Calculations at the PBEsol level with VASP 6.6.1 were used to find the pressure for which the mean nearest-neighbour distance of ZrSiC2 (P3m1) equals 1.9639 Å to within 0.0010 Å. Runs can be performed only at the settings 0, 3, 6 and 9 GPa, and no intermediate values are accessible.

A value of 1.9834 Å resulted from the initial run at 0 GPa. The value obtained so far was too high. Since pressure usually brings the atoms closer together, the search moved to 3 GPa, which gave 1.9735 Å. Linear estimation from the last two runs gives approximately 5.9 GPa. The calculation was therefore performed at 6 GPa, the nearest setting available, and gave 1.9643 Å. The target of 1.9639 Å is thus met within the tolerance, and the search was concluded after three runs.